## Looking through crystals that contain chromium for a given Fermi velocity

Among 11 crystals that contain chromium, which one reaches a Fermi velocity of 4.401 ×10⁵ m/s within 0.080 ×10⁵ m/s? The Fermi velocity is calculated for a single candidate at a time, using LDA in CP2K. All structures used here had first been relaxed with PBE.

The mean atomic mass needs no new calculation. The values for all candidates are these:

| candidate | mean atomic mass (u) |
|---|---|
| CrMoC2 (R-3m) | 42.99 |
| CrGeTe2 (P-3m1) | 94.96 |
| Cr2AsP (P-6m2) | 52.47 |
| CrH2 (fluorite) | 18.00 |
| CrPb (NiAs type) | 129.60 |
| Cr2SiP (P-6m2) | 40.76 |
| Cr2BiP (P-6m2) | 85.99 |
| CrAs (NiAs type) | 63.46 |
| MnCrTe2 (P-3m1) | 90.53 |
| Cr2SbP (P-6m2) | 64.18 |
| CrSb (NiAs type) | 86.88 |

Among crystals that contain chromium, a higher mean atomic mass has mostly gone together with a higher Fermi velocity in earlier results. This helps us decide which candidate to try.

1. The first candidate is Cr2SbP, and its Fermi velocity comes out as 2.716 ×10⁵ m/s.
2. To bring the result up, we choose CrPb, whose mean atomic mass is higher at 129.60 u. The calculation gives 4.421 ×10⁵ m/s.

This crystal meets the target of 4.401 ×10⁵ m/s within the tolerance, which ends the search after two runs.